# Screening crystals of four elements for a wanted formation energy

Which of these 9 crystals of four elements has a formation energy of -2.3497 eV/atom, give or take 0.0900 eV/atom? We go through them one by one, computing the formation energy with PBE in Quantum ESPRESSO 7.5.

The table below gives the mean atomic mass, which we already have for each candidate.

```
candidate    structure  mean atomic mass (u)
CdNi3Ge4Se8         Pm                 75.67
AuPTeI          Pmc2_1                120.61
LuTa2AlO8           P2                 57.65
Y3Sc2GaN6         P3m1                 42.53
GaInTeSe          Fmmm                 97.78
Ca2TiSbO6       P4/mmm                 34.58
SrCaPt3O8          R3m                 64.69
TiTa2CN2            Cm                 74.97
MgCd2GeO4         Amm2                 48.22
```

We lean on earlier results for crystals of four elements here, which show that those with a higher mean atomic mass mostly also have a higher formation energy.

We start with Y3Sc2GaN6, and its formation energy comes out as -1.4335 eV/atom. The value lies above the target. A crystal with a lower mean atomic mass should help, so Ca2TiSbO6 (34.58 u) is next, giving -2.4083 eV/atom. This is the one we wanted, and the search ends after two runs.